### A search over crystals of space group R-3m for a set isotopically pure lattice thermal conductivity at 300 K

The task is to find, among 11 crystals of space group R-3m, a crystal whose isotopically pure lattice thermal conductivity at 300 K is 20.99 W/(m K). A deviation of 2.00 W/(m K) is allowed. The calculations use PET-MAD-S 1.6 in UPET, one crystal after another.

Each candidate's Debye temperature is known from earlier calculations and is shown in the table.

| candidate | elastic Debye temperature (K) |
|---|---|
| Sr2PBr | 242 |
| HfGe5N8 | 681 |
| Si3Ge3N8 | 993 |
| KLaTe2 | 180 |
| ZnGeN2 | 590 |
| Al4GaN5 | 1005 |
| SiGe5N8 | 835 |
| Zr3Ge3N8 | 531 |
| Sr2AsBr | 224 |
| Ge3Sn3N8 | 602 |
| Sc3AlN4 | 923 |

Earlier results for crystals of space group R-3m show that those with a higher Debye temperature mostly have a higher isotopically pure lattice thermal conductivity at 300 K. We use this to choose the next candidate.

The search begins with Sr2AsBr, which gives 1.44 W/(m K).

Too low. We move to a higher Debye temperature and choose ZnGeN2 (590 K). This gives 5.87 W/(m K).

The value falls short of the target. Next is Sc3AlN4, with a higher Debye temperature, namely 923 K. The calculation gives 19.79 W/(m K).

So this is the crystal we wanted. The search took three runs.